**Which strain along [100] under uniaxial stress gives the wanted uniaxial stress for Al2SbP (P-4m2)**

Target: a uniaxial stress of -1.1 GPa for Al2SbP (P-4m2), within 0.2 GPa. I vary the strain along [100] under uniaxial stress and calculate with rev-vdW-DF2, using CP2K. I have no settings other than -2.4, -1.2, +1.2 and +2.4 % to work with.

First run, at +2.4 %: 2.2 GPa. I need to correct a value that is too high. Given that more stretching needs more tensile stress, the setting to try is +1.2 %. It yields 1.1 GPa.

The last two points, joined by a straight line, put the target near -1.2 %. Closest available: -1.2 %. It gives -1.2 GPa. This is close enough to -1.1 GPa. The search ends after three runs.